The aim is to identify, among 13 films that contain cadmium, a crystal whose electron affinity is 3.888 eV within 0.060 eV. Calculations with r2SCAN in VASP are performed on one candidate at a time.

The table below lists the band gap of every candidate, taken from earlier calculations.

| candidate | crystal structure | film | band gap (eV) |
|---|---|---|---|
| MgCd2Te2Se(010) | Cm | 4.5 Å | 2.715 |
| MgZn2CdS4(010) | Cm | 7.8 Å | 3.034 |
| CdSe(110) | zinc blende | 10.9 Å | 1.641 |
| Cd2PCl(11-20) | P3m1 | 8.6 Å | 1.175 |
| Cd3TeSeS(100) | Imm2 | 6.5 Å | 1.618 |
| CsCd4As3(11-20) | R-3m | 4.5 Å | 1.396 |
| ZnCd2Se2S(100) | I-4m2 | 4.2 Å | 2.376 |
| CdAg2SiTe4(100) | I-42m | 9.4 Å | 0.676 |
| MgCdS2(11-20) | R-3m | 15.2 Å | 1.333 |
| Cd6TeS5(100) | C2 | 6.3 Å | 1.904 |
| CdPbAsP(010) | Cc | 12.9 Å | 0.402 |
| CdCl2(001) | Pnnm | 3.9 Å | 4.025 |
| CdBiS2Br(010) | C2/m | 6.0 Å | 1.312 |

Earlier results for films that contain cadmium show that those with a larger band gap mostly have a smaller electron affinity, and this tendency guides the choice of candidates. Starting with CdSe(110), the calculated electron affinity amounts to 4.307 eV. This result is too high, so a crystal with a larger band gap is taken next: ZnCd2Se2S(100), whose band gap is 2.376 eV. It gives 3.560 eV. A linear estimate from the last two results puts the target near a band gap of 2.053 eV. Of the candidates still available, Cd6TeS5(100), at 1.904 eV, is closest, and its calculation yields 3.882 eV. The value lies within the tolerance of the target, and the crystal sought has been identified after three runs.